Calculations in VASP 6.6.1 with r2SCAN are used here. They should find the biaxial strain in the (001) plane at which RuS2 (Pa-3) reaches a volume per atom of 14.493 Å³, within 0.040 Å³. Only a limited set of settings is available. It consists of -1.5, -0.75, 0, +0.75 and +1.5 %.

At 0 %, the first run gives 14.871 Å³. We know that stretching a crystal usually gives it more volume. The current value is too high. This points to −1.5 % as the next setting. The result is 14.490 Å³. This is within the tolerance. The search ends. Between the runs, an interpolation puts exactly 14.493 Å³ at about −1.488 %.